# Share of Bi replaced by As as a control on the lattice parameter a of Bi3Sb3Te5Se4 (single layer)

Calculations with LDA in the unnamed plane-wave code are used to determine the share of Bi replaced by As at which Bi3Sb3Te5Se4 (single layer) has a lattice parameter a of 4.0857 Å, to within 0.0090 Å. No settings other than 0, 33.3, 66.7 and 100 % were considered in the runs.

Starting at 66.7 %, the result is 4.0317 Å. Being below the target, this result calls for a second run to fix the direction. At 0 %, the value is 4.1485 Å. Fitting a straight line to the last two results gives an estimate of about 36 %. The nearest available choice is 33.3 %, where the calculation returns 4.0900 Å. This meets the target of 4.0857 Å within the tolerance, which concludes the search after three runs.